## Which of the crystals that contain zinc meets a target band gap

Here we search 11 crystals that contain zinc for a band gap of 2.83 eV, to within 0.10 eV. Each candidate is calculated in turn with revPBE, using Quantum ESPRESSO. Structure relaxation was done separately, with PBEsol, ahead of the calculations reported here.

For every candidate, the mean atomic mass is known in advance, as the table shows.

```
candidate          mean atomic mass (u)
ZnCo2S4 (spinel)                  44.50
MgZnO2 (R-3m)                     30.42
Mg2Zn2SeS3 (P3m1)                 44.32
LaZn2Pt3 (Cmmm)                  142.48
Zn6TeSe5 (P3m1)                   76.23
ZnCdO2 (Pmc2_1)                   52.45
Zn2SeS (R3m)                      60.45
Mg3ZnO4 (P4/mmm)                  25.29
MgZnO2 (P3m1)                     30.42
ZnS (zinc blende)                 48.72
ZnTe (wurtzite)                   96.49
```

For crystals that contain zinc, earlier data suggest the mean atomic mass and the band gap mostly move in opposite directions: a higher mean atomic mass usually means a smaller band gap. This steers the search.

1. Candidate one is ZnCdO2, and it gives 0.19 eV.
2. Below target. Next is Mg3ZnO4, chosen for its lower mean atomic mass (25.29 u), and it gives 2.78 eV.

This is the crystal we were looking for, found after two runs.